Sought: a crystal among 15 antimony-doped crystals that contain arsenic whose change in volume per atom is 1.256 %, within 0.040 %. The change in volume per atom is obtained with PET-OMat-S in UPET, for one candidate at a time. The distance to the site's neighbours of each candidate, known from earlier calculations, is listed in the following table.

| candidate | crystal structure | defect | mean distance to neighbours (Å) |
|---|---|---|---|
| AlGaAsP | Pm | Sb-doped, cell of 48 atoms | 2.62 |
| AlAs | zinc blende | Sb-doped, cell of 32 atoms | 2.64 |
| Al3Ga2InAs6 | Cm | Sb-doped, cell of 24 atoms | 2.66 |
| TiAs | P6_3/mmc | Sb-doped, cell of 32 atoms | 2.71 |
| Al4As3P | Pmm2 | Sb-doped, cell of 32 atoms | 2.63 |
| Al5In2As4P3 | R3m | Sb-doped, cell of 42 atoms | 2.68 |
| Al3AsP2 | P3m1 | Sb-doped, cell of 24 atoms | 2.59 |
| CuAsS | Pnma | Sb-doped, cell of 24 atoms | 2.61 |
| Al3Ga3As2P4 | Pmm2 | Sb-doped, cell of 24 atoms | 2.60 |
| Rh2As | antifluorite | Sb-doped, cell of 24 atoms | 2.59 |
| YAs | rock salt | Sb-doped, cell of 32 atoms | 3.01 |
| Al2GaAs3 | P3m1 | Sb-doped, cell of 24 atoms | 2.62 |
| Al3InAs3P | R3m | Sb-doped, cell of 48 atoms | 2.64 |
| Ga2In2AsP3 | Cmm2 | Sb-doped, cell of 32 atoms | 2.69 |
| CdGeAs2 | I-42d | Sb-doped, cell of 40 atoms | 2.67 |

A trend known from earlier results for antimony-doped crystals that contain arsenic was used: a larger distance to the site's neighbours mostly goes with a smaller change in volume per atom. The first candidate is Sb-doped AlGaAsP, and its change in volume per atom comes out as 1.531 %. With the result too high, Sb-doped TiAs is taken next, as its distance to the site's neighbours of 2.71 Å is larger. It gives 1.680 %. The result for Sb-doped TiAs does not follow the rule of thumb and lies further from the target. Other factors besides the distance to the site's neighbours evidently play a part. The search continues. A crystal with a larger distance to the site's neighbours is required, as the last value is too high. Sb-doped YAs, whose distance to the site's neighbours is 3.01 Å, yields 1.280 %. The target of 1.256 % is matched within the tolerance by this crystal, and the search was closed after three runs.